Using r2SCAN in GPAW, I searched for the biaxial strain in the (11-20) plane at which the calculated density of TaP (WC type) equals 11.37 g/cm³ to within 0.01 g/cm³. Calculations can be carried out only at the following settings: -2.25, -1.5, -0.75 and 0 %.

The first run, at -1.5 %, gave 11.29 g/cm³.

It is known that stretching a crystal usually lowers its density. As my value so far was too low, I moved to -2.25 %, where the calculation gave 11.37 g/cm³. With this value inside the tolerance, I stopped the search after two runs in total.